Which of 11 crystals that contain phosphorus has a minimum optical phonon frequency of 81.97 cm⁻¹, within 5.00 cm⁻¹? The minimum optical phonon frequency is calculated with PBEsol in GPAW 26.7.0, one candidate at a time. The table below lists the volume per atom of each candidate, taken from earlier calculations.

| candidate | structure | volume per atom (Å³) |
|---|---|---|
| InCuSn2P4 | I-4 | 23.067 |
| In4Sb3P | P-43m | 31.821 |
| AlIn4As2P3 | Cm | 25.249 |
| Ba2TlPCl2 | P-6m2 | 33.478 |
| Na3P | Fm-3m | 20.773 |
| Al4As3P | P-43m | 22.327 |
| MoP | I4_1md | 14.199 |
| TaNbP2 | Imm2 | 15.524 |
| K2Be2AsP | P-6m2 | 21.336 |
| FeP | NiAs type | 11.672 |
| In3SbAsP | P3m1 | 29.085 |

In earlier results for crystals that contain phosphorus, crystals with a larger volume per atom mostly show a lower minimum optical phonon frequency, and the candidates are chosen accordingly.

In4Sb3P is the first candidate. Its minimum optical phonon frequency is 40.40 cm⁻¹. AlIn4As2P3 follows, as its volume per atom of 25.249 Å³ is smaller and the last result was too low. The result is 49.35 cm⁻¹. Since the result is too low, Na3P is chosen for its smaller volume per atom (20.773 Å³). It gives 112.13 cm⁻¹. From a linear estimate through the last two results, the target lies near a volume per atom of 22.923 Å³. The closest remaining candidate is InCuSn2P4, at 23.067 Å³, giving 73.22 cm⁻¹. A straight line through the last two results puts the target at a volume per atom of about 22.551 Å³. Of those left, Al4As3P comes nearest (22.327 Å³), and it gives 93.96 cm⁻¹. Across five runs, the search did not find the wanted crystal. Going by the results and the guiding rule, its volume per atom ought to be between 22.327 Å³ and 23.067 Å³. None of the untried candidates is in that range. The closest result came from InCuSn2P4, at 73.22 cm⁻¹.